Using PBEsol in SIESTA, we will search for the biaxial strain in the (001) plane at which the minimum direct gap of ScAlO3 (C2/m) comes to 3.89 eV, allowing a deviation of 0.01 eV. One detail to keep in mind is that the crystal structures were relaxed with PBE before these calculations were made. For this question, the allowed settings are -2.25, -1.5, -0.75 and 0 %. A run at any other setting is not possible.

Starting at 0 %, the result is 3.97 eV. The first run already used a setting at the end of the range, and its value came out too high. That leaves only the settings on one side of it, so the next run uses -1.5 %. It gives 3.92 eV. Using a straight line through the two latest results, the estimate is about -2.40 %. The closest setting we can use is -2.25 %, and it yields 3.89 eV. We are now within the tolerance, which ends the search after three runs.

Below, each run from the steps above appears once, in the same order as in the text.

```
strain (%)  minimum direct gap (eV)
0                              3.97
-1.5                           3.92
-2.25                          3.89
```